Which strain along [100] under uniaxial stress gives Co2SiGe (P2_1) the wanted volume per atom

The question here is which strain along [100] under uniaxial stress brings the volume per atom of Co2SiGe (P2_1) to 11.712 Å³, within 0.007 Å³. I ran CHGNet 0.3.0 in the chgnet package to find it. The available runs cover 0, +1.5, +3 and +4.5 % and nothing in between.

I start at 0 % and get 11.635 Å³. With the value too low, I used what is known from physics: stretching a crystal usually gives it more volume. That pointed me to +1.5 %, and the run gave 11.666 Å³.

Right direction, but not far enough. At +3 % the result is 11.692 Å³. By a linear estimate from the last two runs, the target lies near +4.2 %. I run the closest available setting, +4.5 %, and get 11.727 Å³. Neither +3 % nor +4.5 % gives a result within the tolerance, although these neighbouring settings bracket the target of 11.712 Å³. +4.5 % is the closer of the two, with 11.727 Å³. If the value changes linearly between them, the target lies at about +3.9 %.